The question is which of 12 crystals of 5 elements has a longitudinal speed of sound of 7.08 km/s, within 0.10 km/s. It is answered by calculating the longitudinal speed of sound of the candidates one by one, with SevenNet-l3i5 in SevenNet.

Each candidate has a known mean atomic mass, and these values are listed in the following table.

| candidate | structure | mean atomic mass (u) |
|---|---|---|
| HfTiInCuO6 | R3 | 50.07 |
| ZrHfSiGeO8 | I-4m2 | 41.54 |
| Mn2AlInCd2Cu2 | P4mm | 75.45 |
| ZrHfTi2Pb4O12 | I4mm | 69.31 |
| Sr2CaMgC4O12 | Pm | 23.98 |
| BaSrTiSnO6 | I-4 | 48.75 |
| Ba3Sr3GaBiO2 | P-4m2 | 98.56 |
| ZrHfSiGeO8 | P2 | 41.54 |
| Sc4AlGa3In2N10 | Cm | 39.28 |
| ScInSiGeO7 | P1 | 33.86 |
| MnFeCo2Ni2Pd2 | Pmmm | 69.86 |
| In4Si2GeSnO14 | Cm | 42.31 |

Earlier results for crystals of 5 elements show that those with a higher mean atomic mass mostly have a lower longitudinal speed of sound. This is used to guide the choice of the next candidate. The calculation is first made for Ba3Sr3GaBiO2, giving 3.01 km/s. The value is too low. The next candidate is therefore Sc4AlGa3In2N10, whose mean atomic mass of 39.28 u is lower, and 7.17 km/s is found for it. The crystal that was sought has thus been found.